The lattice parameter a of Ti3Nb2V2N7 (R3m) should come to 2.923 Å, within 0.003 Å. The question is which pressure achieves this, and PBEsol calculations in VASP 6.6.1 settle it. Runs were possible at a fixed set of values, namely 0, 5, 10 and 20 GPa.

A first run at 10 GPa returns 2.950 Å.

The result is too high. Basic physics says that pressure usually shortens the lattice parameters. This makes 20 GPa the sensible next setting. It returns 2.923 Å. It lies within the tolerance of the target. No further run is needed.